For SrS (rock salt), the volume per atom should reach 29.01 Å³, within 0.50 Å³. The task is to find the share of S replaced by Te at which this happens. Each run is a PET-OMAD-S calculation in UPET. The calculations can only be done at 0, 25, 50, 75 and 100 %.

The search begins at 50 %. Here the result is 31.57 Å³.

So far the value is too high. A single run cannot show the direction. The next run is at 75 %. It gives 33.85 Å³.

A linear estimate from the last two runs puts the target near 22 %. The closest setting I can use is 25 %. The result there is 29.18 Å³.

The result matches 29.01 Å³ within the tolerance. So the search stops after three runs.

The runs described so far are listed below. The first run is at the top.

| share replaced (%) | volume per atom (Å³) |
|---|---|
| 50 | 31.57 |
| 75 | 33.85 |
| 25 | 29.18 |